Target for NiSe (NiAs type): a minimum optical phonon frequency of 107.81 cm⁻¹, within 0.80 cm⁻¹. I change the pressure and calculate each setting with PBEsol in VASP. The settings open to me are 0, 2.5, 5 and 7.5 GPa, and nothing else.

At 0 GPa the result is 101.69 cm⁻¹. My starting point was already at the end of the range, and the result there was too low. That leaves only one direction to go, so the next run was 5 GPa, which gave 110.22 cm⁻¹. Drawing a straight line through the last two points puts the target near 3.6 GPa. At 2.5 GPa, the nearest available, the result is 106.17 cm⁻¹. Neither 2.5 GPa nor 5 GPa gets within tolerance of the target, although 107.81 cm⁻¹ lies between their results and they are adjacent settings. I note 2.5 GPa as the closest, with 106.17 cm⁻¹. A straight line through both results crosses 107.81 cm⁻¹ at about 3.5 GPa.